### Searching germanium-doped crystals that contain phosphorus for a target substitution energy

Question: which of 12 germanium-doped crystals that contain phosphorus reaches a substitution energy of 1.10 eV, within 0.06 eV? Candidates are taken one by one and calculated with PBEsol in the unnamed plane-wave code.

The table below collects the change in volume per atom for every candidate, as found in earlier calculations.

| candidate | crystal structure | defect | change in volume (%) |
|---|---|---|---|
| Mg2InPN4 | Pmn2_1 | Ge-doped, cell of 64 atoms | -0.55 |
| Cu3PSe4 | I-42m | Ge-doped, cell of 32 atoms | 0.74 |
| In4CdP4S | R3m | Ge-doped, cell of 40 atoms | -0.46 |
| GaAlP2 | R3m | Ge-doped, cell of 28 atoms | -0.58 |
| In4SbAsP2 | Cm | Ge-doped, cell of 32 atoms | -1.37 |
| Ga4AsP3 | Amm2 | Ge-doped, cell of 32 atoms | 0.56 |
| AlGa10InAs2P10 | P1 | Ge-doped, cell of 24 atoms | 1.00 |
| Ga2In5As5P2 | R3m | Ge-doped, cell of 42 atoms | 0.59 |
| B2PN | P3m1 | Ge-doped, cell of 36 atoms | 0.42 |
| Ca3Zn2Cu2P4 | P-3m1 | Ge-doped, cell of 33 atoms | 1.22 |
| Al4PN3 | P3m1 | Ge-doped, cell of 32 atoms | -0.12 |
| CuPN2 | I-42d | Ge-doped, cell of 32 atoms | 5.72 |

Earlier results for germanium-doped crystals that contain phosphorus show that those with a larger change in volume per atom mostly have a higher substitution energy. This guides the choice of the next candidate. We start with Ge-doped In4SbAsP2. Its substitution energy comes out as 0.69 eV. The value falls short, so the next choice is Ge-doped GaAlP2, with a larger change in volume per atom of -0.58 %. It comes out at 1.04 eV. That matches the target 1.10 eV within the tolerance, and the search ends after two runs.